Which of 8 crystals that contain selenium reaches an effective electron mass of 0.69 mₑ within 0.01 mₑ? We answer this by calculating each candidate in turn with PBE in PySCF 2.15.1. We take the crystal structures as relaxed with PBE+D3(BJ) and do not relax them again. The table below lists the minimum direct gap of every candidate from earlier calculations.

\begin{tabular}{lrr}
\hline
candidate & structure & minimum direct gap (eV) \\
\hline
Mo2Te3Se & P3m1 & 0.91 \\
WSeS & P-6m2 & 1.53 \\
HfPtSe2S2 & Pm & 0.77 \\
HfSnSe3S & P3m1 & 0.97 \\
WSeS & P6\_3mc & 1.76 \\
WMoSe2S2 & P-6m2 & 0.65 \\
WMoTe2Se2 & P-6m2 & 0.52 \\
Hf3SeS5 & P31m & 1.56 \\
\hline
\end{tabular}

The choice follows a trend in earlier results for crystals that contain selenium: a larger minimum direct gap usually comes with a smaller effective electron mass. Hf3SeS5 comes first and gives 0.54 mₑ. Since the value lies below the target, we choose a smaller minimum direct gap and calculate HfPtSe2S2 (0.77 eV), which gives 0.49 mₑ. The rule of thumb fails for HfPtSe2S2, whose result moves away from the target, showing that the minimum direct gap does not settle everything. The search proceeds. Since the value lies below the target, we choose a smaller minimum direct gap and calculate WMoTe2Se2 (0.52 eV), which gives 0.69 mₑ. This crystal is the one the search looks for, so it ends here.